For Ba2HfTiO6 (P4/mmm), the strain along [100] under uniaxial stress that brings the density to 7.349 g/cm³ within 0.004 g/cm³ was sought through calculations with PBEsol in VASP 6.6.1. Results can be obtained at -1, -0.5, 0, +0.5 and +1 %, and at no other settings.

The search was begun at +0.5 %, where 7.307 g/cm³ was obtained.

Because stretching a crystal usually lowers its density, a value that is too low indicates on which side the next setting should lie. Accordingly, -0.5 % was tried, with a result of 7.348 g/cm³. This result is within the tolerance, so the search was concluded.